This search aims to identify, among 9 crystals that contain copper, one whose density of states near the Fermi level equals 0.412 states/eV per atom within 0.010 states/eV per atom. The density of states near the Fermi level of each candidate is computed individually with PBE+D3 in CP2K. The volume per atom of each candidate is known from earlier calculations and is listed below.

| candidate | structure | volume per atom (Å³) |
|---|---|---|
| AlCuTe2 | Amm2 | 24.98 |
| CuAg2Sn | Pmn2_1 | 17.66 |
| CuBi | NiAs type | 21.47 |
| LaCuSb2 | P4/nmm | 24.82 |
| SrCuPbO3 | Imm2 | 15.23 |
| CuSn3O4 | Pmm2 | 17.75 |
| AlCuAsBr | R3m | 21.61 |
| Cd2CuSnO4 | P4mm | 14.77 |
| Cu3SbP | P-6m2 | 18.88 |

The choice of the next candidate is guided by earlier results for crystals that contain copper, in which a larger volume per atom is mostly accompanied by a higher density of states near the Fermi level. For CuAg2Sn, the first candidate, the result is 0.266 states/eV per atom. The result lies below the target. Moving to a larger volume per atom, the next candidate is AlCuAsBr (21.61 Å³), which gives 0.451 states/eV per atom. Joining the last two results by a straight line places the target near a volume per atom of 20.78 Å³. Among the candidates left, CuBi (21.47 Å³) is the closest, and its calculation yields 0.410 states/eV per atom. The result matches the target of 0.412 states/eV per atom within the tolerance, so this crystal is the one sought, found after three runs.